I am searching 15 crystals of three elements for a refractive index of 1.7, within 0.1, calculating one candidate at a time with PBEsol in VASP. From earlier calculations I already have the minimum direct gap of each candidate:

```
candidate	minimum direct gap (eV)
Ca2MgS3 (P-3m1)	3.21
BeCd2S3 (P3m1)	1.50
TiSn3O8 (I-42m)	2.01
MgCdO2 (Pmmn)	1.58
GaAuS2 (R-3m)	1.33
LiInS2 (I4_1/amd)	1.54
MgZn4Te5 (I-4m2)	1.35
B2AsP (Cm)	1.28
Hf3SiO8 (P-4m2)	1.87
CsLiCl2 (P4/nmm)	5.39
NaSi2N3 (Cmc2_1)	4.30
CaMoO4 (I4_1/a)	3.35
Rb2TeCl6 (Fm-3m)	2.71
RbClO3 (P2_1/m)	5.51
SrHfO3 (cubic perovskite)	3.97
```

Previous results for crystals of three elements link a larger minimum direct gap with a lower refractive index in most cases, and I choose the next candidate with that in mind. Candidate 1 is BeCd2S3. Result: 2.5. Too high. I moved to SrHfO3, whose minimum direct gap is larger (3.97 eV), and got 2.1. That is too high, so next is a crystal with a larger minimum direct gap: CsLiCl2, at 5.39 eV. It gives 1.7. That matches 1.7 within tolerance, so I have my crystal.